# Choosing the biaxial strain in the (100) plane at which GeSnTe2 (P4/mmm) attains a required density

We want the biaxial strain in the (100) plane at which GeSnTe2 (P4/mmm) has a density of 6.612 g/cm³, within 0.010 g/cm³. To find it, runs are made with PBEsol in GPAW 26.7.0. A run may be requested at -1, 0, +1 and +2 %, but not at any other setting.

A first calculation at +2 % yields 6.353 g/cm³. The value so far is too low. Since stretching a crystal usually lowers its density, the next setting to try is 0 %, which gives 6.534 g/cm³.

Drawing a straight line through the last two results, we expect the target at about -0.9 %. The nearest setting we can use is -1 %. It gives 6.609 g/cm³. This is within the tolerance of the target, and the search is complete.